**Target transverse speed of sound: a search through crystals with the fcc structure**

Calculations with PW91 in VASP 6.6.1 were run on 9 crystals with the fcc structure, one at a time, to find one whose transverse speed of sound reached 3.15 km/s within 0.08 km/s.

For each candidate the mean nearest-neighbour distance had been calculated before. The table gives these values.

```
candidate  mean nearest-neighbour distance (Å)
Pt                                       2.815
Ni                                       2.488
Ru                                       2.698
Au                                       2.945
Ir                                       2.747
Rh                                       2.713
Al                                       2.862
Cu                                       2.571
Pd                                       2.790
```

Previous results for crystals with the fcc structure had shown that the transverse speed of sound was mostly lower where the mean nearest-neighbour distance was larger. This was used to pick candidates.

First candidate: Cu. Its transverse speed of sound came out as 2.36 km/s. Result too low. Moved to a smaller mean nearest-neighbour distance with Ni (2.488 Å): 3.19 km/s. That matched the target of 3.15 km/s within the tolerance, and the search among crystals stopped here.